Finding the biaxial strain in the (100) plane at which ZrNiSi2 (Pmc2_1) reaches a chosen volume per atom

At what biaxial strain in the (100) plane does the volume per atom of ZrNiSi2 (Pmc2_1) come to 15.12 Å³, within 0.01 Å³? Calculations with MACE-MPA-0 in MACE 0.3.16 will settle this. We should keep in mind that runs can only be made at the following settings: 0, +0.5, +1 and +1.5 %.

We begin at +1.5 % and obtain 15.20 Å³. The value so far is too high. Since stretching a crystal usually gives it more volume, the next setting should lie on the side this indicates, and so we take +0.5 %, which gives 15.04 Å³. A linear estimate from the last two runs puts the target at roughly +1.00 %. The nearest setting is +1 %, which gives 15.12 Å³. The result is close enough to the target of 15.12 Å³, and no further runs are needed.